Mn3Pt (P-4m2): adjusting strain along [100] under uniaxial stress to reach a prescribed volume per atom

Calculations with PBEsol, performed in VASP, are used to determine the strain along [100] under uniaxial stress at which the volume per atom of Mn3Pt (P-4m2) equals 12.56 Å³ to within 0.01 Å³. Within this study, a crystal can be evaluated at -1.6, -0.8, 0, +0.8 and +1.6 % only.

At 0 %, the initial calculation yields 12.58 Å³.

So far the value is too high. It is known that stretching a crystal usually gives it more volume. The search therefore moves to -0.8 %, and the result is 12.55 Å³.

This is within the tolerance around the target, and no further runs are needed. The search required two runs in total.